At which biaxial strain in the (001) plane does the density of ZrHf5N6 (P2/m) come to 12.75 g/cm³? The answer is found by calculations with PBEsol in VASP. A deviation of up to 0.03 g/cm³ is accepted. Calculations are restricted to the settings -1, 0, +1 and +2 %.

The first run is at 0 %. It gives 12.96 g/cm³. The current value is too high. It is known that stretching a crystal usually lowers its density. The search therefore moves to +1 %, which gives 12.81 g/cm³.

The value approached the target but did not reach it. The setting is moved further, to +2 %. There the value is 12.66 g/cm³. The search ends without a match. The settings +1 % and +2 % are adjacent, and their results bracket the target of 12.75 g/cm³. Neither is close enough. The nearest result is 12.81 g/cm³, from +1 %. Interpolating linearly between them gives about +1.4 %.

The runs described above are listed below in chronological order.

```
strain (%)  density (g/cm³)
0                     12.96
1                     12.81
2                     12.66
```